Search for a target minimum direct gap among crystals of three elements

We sought the crystal among 9 crystals of three elements whose minimum direct gap is 4.29 eV, within 0.10 eV. The minimum direct gap was calculated for one candidate at a time with PBE in the unnamed plane-wave code. Previous calculations give the formation energy of all candidates. They are summarised in the table that follows.

```
candidate	structure	formation energy (eV/atom)
ScAlO3	C2/c	-3.148
HfGeO4	I4_1md	-2.426
SrSn3Te4	Pm-3m	-0.637
LiNbO3	R-3c	-2.545
Hf3SnO8	P-4m2	-2.919
ZnPbTe2	R3m	-0.306
LaOF	R-3m	-3.840
Rb2NiTe2	Immm	-0.653
Ge2Sn3O10	Cmmm	-1.568
```

In earlier results for crystals of three elements, crystals whose formation energy is higher mostly have a smaller minimum direct gap. We rely on this trend when selecting candidates. We started with LiNbO3, which gave 2.63 eV. The last result fell short of the target. We therefore moved to a lower formation energy and calculated LaOF (-3.840 eV/atom), obtaining 4.24 eV. It is therefore the crystal that was looked for. The search required two runs.